The search covers 12 point defects in crystals that contain arsenic, looking for one with a change in volume per atom of 2.0 %, within 0.1 %. Each candidate is calculated separately with PBEsol in GPAW. Earlier calculations give the distance to the site's neighbours of each candidate, as listed below.

| candidate | crystal structure | defect | mean distance to neighbours (Å) |
|---|---|---|---|
| In8Sb3As2P3 | Pm | 12.5% Pb | 2.830 |
| Pd2As | P-62m | 11.1% Ge | 2.608 |
| GaIn2As3 | P3m1 | 5.56% Ge | 2.480 |
| In4As3P | R3m | Se-doped, cell of 32 atoms | 2.731 |
| AlIn6As5P2 | Cm | 8.33% Pb | 2.740 |
| Al5B2As5P2 | R3m | Si-doped, cell of 42 atoms | 2.346 |
| Ga2In2SbAs3 | R3m | Mg-doped, cell of 32 atoms | 2.563 |
| Sc2ZrAs2Se2 | Pmmm | 12.5% Sn, +4.5% biaxial strain in the (010) plane | 2.827 |
| B5Sb2AsP2 | R3m | Bi-doped, cell of 30 atoms | 2.261 |
| In2AsP | R3m | Pb-doped, cell of 28 atoms | 2.714 |
| ScAl2As3 | P-6m2 | 25% Pb | 3.146 |
| Ga2SbAs | R3m | Se-doped, cell of 28 atoms | 2.614 |

Among point defects in crystals that contain arsenic, a larger distance to the site's neighbours has mostly gone with a larger change in volume per atom in earlier results, and the search uses this to pick candidates.

First up is GaIn2As3 with 5.56% Ge, which gives −0.3 %. The value is below the target, so the next choice is Pb-doped In2AsP, with a larger distance to the site's neighbours of 2.714 Å, and it gives 1.9 %. Pb-doped In2AsP meets the target with 1.9 %, after two runs.